Among 8 crystals with the rutile structure, we look for one whose mean nearest-neighbour distance comes to 2.322 Å, allowing 0.010 Å either way. We calculate the mean nearest-neighbour distance with TM in VASP, one crystal at a time.

The following table gives the mean atomic mass of each candidate. These values are known before the search begins.

| candidate | mean atomic mass (u) |
|---|---|
| TiO2 | 27 |
| WO2 | 72 |
| SnO2 | 50 |
| IrS2 | 85 |
| HfO2 | 70 |
| IrO2 | 75 |
| IrSe2 | 117 |
| MgF2 | 21 |

Earlier results for crystals with the rutile structure show that those with a higher mean atomic mass mostly have a larger mean nearest-neighbour distance as well. We can use this to guide our choice among the candidates.

1. First we take TiO2, for which the mean nearest-neighbour distance is 1.960 Å.
2. Too low. So the next pick has a higher mean atomic mass. IrS2, with 85 u, gives 2.321 Å.

This matches the target of 2.322 Å, so this crystal is the one we were looking for. The search took two runs.